Search over pressure for a target elastic constant C33 of Be (hcp)

I searched for the pressure that gave Be (hcp) an elastic constant C33 of 356.09 GPa within 2.00 GPa, calculating each setting with PET-OMAD-S in UPET. Runs were possible at 0, 1.5, 3, 4.5 and 6 GPa and at no other settings.

I started at 0 GPa, which gave 308.27 GPa.

The result from the first run, made at an end setting, was too low. Because no setting existed past that end, the search could only continue in one direction, and 1.5 GPa gave 322.66 GPa.

The last two runs, joined by a straight line, pointed to about 5.0 GPa. The closest setting I could use was 4.5 GPa, and it gave 346.42 GPa.

A linear estimate from the previous two points gave about 5.7 GPa. I ran the nearest available setting, 6 GPa, which gave 356.48 GPa.

That matched the target of 356.09 GPa within the tolerance, so I stopped.